Ga7InSe7S (P3m1): finding the right pressure for a target change in volume per atom

Looking for the pressure that puts the change in volume per atom of Ga7InSe7S (P3m1) at -10.12 % to within 0.40 %, using rev-vdW-DF2 calculations in VASP. The available settings are limited to 1.5, 3, 4.5 and 6 GPa, and the answer must be sought among these.

Starting point 6 GPa, result -12.39 %.
Since the first run already used an extreme setting and its value was too low, the search can only move one way. 4.5 GPa is next and gives -10.25 %.
That is within the tolerance, so the search stops here after two runs.